For SiO2 (P6_322), the task is to tune the share of Si replaced by Sn until the mean nearest-neighbour distance is 1.932 Å, within 0.020 Å. Each setting is calculated with PBEsol in VASP 6.6.1. The calculations can be done at 0, 25, 50, 75 and 100 % and at no other settings.

The first run, at 25 %, gives 1.643 Å. This is too low. A single run says nothing about which way the value moves, so we tried 75 % as well and got 1.803 Å. The direction was right, but the step was too short. At 100 %, further along, the result is 1.935 Å. That result falls inside the tolerance, and the search ends after three runs. An interpolation between the runs puts the exact value of 1.932 Å at about 99.4 %.